Which of 8 crystals of space group I-4 that contain arsenic has a minimum direct gap of 0.15 eV within 0.03 eV? Minimum direct gap is calculated one candidate at a time with WC in GPAW. Below are the mean nearest-neighbour distances of all candidates, as calculated earlier.

| candidate | mean nearest-neighbour distance (Å) |
|---|---|
| Ga5As4P | 2.4214 |
| Ga4Sb2AsP | 2.4652 |
| Al4Sb2AsP | 2.4670 |
| BeCdSi2As4 | 2.3468 |
| AlGa4As5 | 2.4610 |
| Be2GeSnAs4 | 2.3192 |
| BAsO4 | 1.5130 |
| Ga4InAs5 | 2.4802 |

Among crystals of space group I-4 that contain arsenic, those with a larger mean nearest-neighbour distance have mostly had a smaller minimum direct gap in earlier results, which guides the search. Candidate 1 is BAsO4, with a minimum direct gap of 4.89 eV. The result is too high, which points to a larger mean nearest-neighbour distance. The next candidate is therefore Ga4InAs5, with a mean nearest-neighbour distance of 2.4802 Å, and it gives 0.15 eV. Match found after two runs: this crystal meets 0.15 eV within tolerance.